Effect of biaxial strain in the (001) plane on the minimum direct gap of Sr2HfTiO6 (P4mm)

Calculations with rev-vdW-DF2, performed in CP2K, are used to determine the biaxial strain in the (001) plane at which Sr2HfTiO6 (P4mm) attains a minimum direct gap of 2.532 eV, within 0.010 eV. Before these calculations, the structures had been relaxed with PBEsol. The admissible settings for a run are limited to 0, +1.5, +3 and +4.5 %.

The first run, at 0 %, gives 2.742 eV. At the limit of the range the value obtained was higher than required. The search therefore moves inward to +1.5 %, for which the calculation gives 2.667 eV.

A linear estimate from the last two runs places the target near +4.2 %. The closest available setting is +4.5 %, which gives 2.535 eV. This satisfies the tolerance. In total the search comprised three runs.